Which of 11 films that contain nitrogen has an ionisation energy of 4.912 eV, within 0.040 eV? We calculate the ionisation energy for one candidate at a time, with PBE+D4 in CP2K. The crystal structures were relaxed beforehand with PBEsol.

Below is the band gap of each candidate, as found in earlier calculations.

```
candidate       crystal structure    film  band gap (eV)
InAlN2(11-20)                P3m1   5.0 Å          0.763
AlGaPN(11-20)                P3m1   7.0 Å          1.148
GaN(10-10)               wurtzite   5.5 Å          1.944
Si2N2O(010)                Cmc2_1   5.5 Å          2.633
Ga2PN(11-20)                  R3m   7.0 Å          1.042
AlN(001)                rock salt  16.2 Å          3.582
CsCNO(100)                   Pnma  11.7 Å          4.446
GaAlN2(11-20)                 R3m   6.3 Å          2.075
GaAl3N4(11-20)               P3m1   6.3 Å          2.576
GaIn2As2N(100)               Imm2   7.7 Å          0.816
In2AsN(11-20)                P3m1   5.8 Å          0.374
```

For films that contain nitrogen, earlier results link band gap and ionisation energy. Where the band gap is larger, the ionisation energy is mostly higher too. This helps us pick candidates.

First we calculate InAlN2(11-20). Its ionisation energy is 5.127 eV. This is too high. So we pick a crystal with a smaller band gap: In2AsN(11-20), with 0.374 eV. It gives 4.923 eV. It is within the tolerance, so the search ends with this crystal.